### Finding the share of In replaced by Ga that gives ScInN2 (P3m1) a set volume per atom

The task: find the share of In replaced by Ga that gives ScInN2 (P3m1) a volume per atom of 15.194 Å³, within 0.100 Å³. We calculate with MACE-MPA-0 in MACE. Our data set gives results at 0, 33.3, 66.7 and 100 % only.

We begin with 100 %. This gives 13.088 Å³.
With the first run placed at the extreme end of the range and its result too low, the search could only move in one direction. 33.3 % was therefore tried next, giving 14.419 Å³.
One step more in the same direction: 0 %. The result is 15.231 Å³.
That is close enough to 15.194 Å³, and we stop here after three runs.